Films that contain nitrogen: selection by minimum direct gap

Calculations with PBEsol in VASP, made for one candidate at a time, are used to identify which of 11 films that contain nitrogen has a minimum direct gap of 0.43 eV, within 0.10 eV.

Each candidate's mean nearest-neighbour distance, from earlier calculations, appears in the table below.

```
candidate       crystal structure                    film  mean nearest-neighbour distance (Å)
MgSnN2(11-20)                 R3m                   5.1 Å                                 1.99
AlIn3N4(11-20)               P3m1                   3.4 Å                                 1.95
Sc2AlN3(100)                 C2/m                  13.8 Å                                 2.07
TiMoN2O2(001)                C2/m                   6.3 Å                                 1.83
MgZnNF(11-20)               P-6m2                   3.5 Å                                 1.91
Y2ScAlN4(010)                C2/m                   4.9 Å                                 2.08
GaN(10-10)                      –  8 Å, Ga at the surface                                 1.87
SiGeN2O(100)                    –  10 Å, N at the surface                                 1.68
In2AsN(11-20)                P3m1                   7.7 Å                                 2.24
Si2CN4(100)                  Aea2                   5.5 Å                                 1.46
InAlN2(11-20)                 R3m                   4.9 Å                                 1.90
```

Earlier results for films that contain nitrogen show that those with a larger mean nearest-neighbour distance mostly have a smaller minimum direct gap, and this guides the choice. For the first candidate, InAlN2(11-20), the minimum direct gap comes out as 0.65 eV. The value is above the target. Moving to a larger mean nearest-neighbour distance, the search turns to AlIn3N4(11-20) (1.95 Å), which gives 1.45 eV. With AlIn3N4(11-20), the value moves away from the target despite the rule of thumb, so the mean nearest-neighbour distance cannot be all that counts. The search proceeds. A larger mean nearest-neighbour distance is needed after this high result, and Sc2AlN3(100), at 2.07 Å, is calculated next, giving 0.63 eV. A linear estimate puts the target at a mean nearest-neighbour distance of about 2.10 Å. Of the remaining crystals, Y2ScAlN4(010) is nearest, at 2.08 Å, and it yields 0.59 eV. Since the result exceeds the target, the next candidate is In2AsN(11-20), with a larger mean nearest-neighbour distance of 2.24 Å. Its result is 0.49 eV. The result matches the target of 0.43 eV within the tolerance, so this is the crystal that was looked for.